Problem: which of 12 crystals of space group Fm-3m has an electron–phonon coupling constant of 0.31, within 0.02? I calculate the electron–phonon coupling constant with r2SCAN in the unnamed code, one candidate at a time.

Here is the Fermi velocity of each candidate as known from earlier calculations.

```json
[
  {"candidate": "V3W", "mean Fermi velocity (×10⁵ m/s)": 4.45},
  {"candidate": "NbMo3", "mean Fermi velocity (×10⁵ m/s)": 7.09},
  {"candidate": "Nb3Ru", "mean Fermi velocity (×10⁵ m/s)": 5.35},
  {"candidate": "Nb3W", "mean Fermi velocity (×10⁵ m/s)": 6.07},
  {"candidate": "Nb3Mo", "mean Fermi velocity (×10⁵ m/s)": 5.89},
  {"candidate": "YMg3", "mean Fermi velocity (×10⁵ m/s)": 6.82},
  {"candidate": "TiMo3", "mean Fermi velocity (×10⁵ m/s)": 5.70},
  {"candidate": "LaMg3", "mean Fermi velocity (×10⁵ m/s)": 6.14},
  {"candidate": "TaMo3", "mean Fermi velocity (×10⁵ m/s)": 7.22},
  {"candidate": "CaMg3", "mean Fermi velocity (×10⁵ m/s)": 6.76},
  {"candidate": "Ta3W", "mean Fermi velocity (×10⁵ m/s)": 6.44},
  {"candidate": "SrMg3", "mean Fermi velocity (×10⁵ m/s)": 5.75}
]
```

I choose using a trend from earlier results for crystals of space group Fm-3m: where the Fermi velocity is higher, the electron–phonon coupling constant is mostly smaller.

For TiMo3, my first candidate, I obtain 0.44. Too high. I move to a higher Fermi velocity and choose Nb3W (6.07 ×10⁵ m/s), which gives 0.79. The result for Nb3W moved away from the target, against the rule of thumb. So the Fermi velocity is not all that counts, and I continue the search. To bring the value down I need a higher Fermi velocity, so I calculate TaMo3 (7.22 ×10⁵ m/s) and find 0.30. This crystal meets the requirement, and the search ends.